Out of 11 crystals of space group Cm, one with a maximum zone-centre phonon frequency without LO shift of 362.68 cm⁻¹ is wanted, within 20.00 cm⁻¹. The maximum zone-centre phonon frequency without LO shift of each candidate is calculated separately, with GFN1-xTB in tblite 0.8.0. From earlier calculations, the volume per atom is already known for each candidate. The values are as follows.

```
candidate,volume per atom (Å³)
Al5GaSbP5,22.1
Ga4SbAs2P3,23.8
Si3GeSn6,28.5
Ga4InAs2P3,23.3
B3AsPN,10.4
Si4PbC5,12.2
Al3Ga2As2P3,22.0
Al3Ga5As4P4,22.5
Al4GaAs5,22.1
AlGa6Sb2As5,25.0
Al5In3P8,23.2
```

The selection is guided by a trend seen in earlier results for crystals of space group Cm: a larger volume per atom mostly comes with a lower maximum zone-centre phonon frequency without LO shift.

First, AlGa6Sb2As5 is calculated, giving 334.04 cm⁻¹.

Since the value is too low, the next choice is Ga4SbAs2P3, with a smaller volume per atom of 23.8 Å³. The result is 340.93 cm⁻¹.

A linear estimate from the last two results places the target near a volume per atom of 20.0 Å³. The closest remaining candidate is Al3Ga2As2P3 (22.0 Å³), which gives 394.18 cm⁻¹.

A linear estimate puts the target at a volume per atom of about 23.1 Å³. Of the remaining crystals, Al5In3P8 comes closest with 23.2 Å³, and its calculation gives 405.38 cm⁻¹.

Contrary to the rule of thumb, Al5In3P8 moved the result further from the target. This shows that the volume per atom is not all that matters. We continue. Since the value is too high, the next choice is Ga4InAs2P3, with a larger volume per atom of 23.3 Å³. The result is 343.14 cm⁻¹.

This crystal meets the requirement, and the search ends here.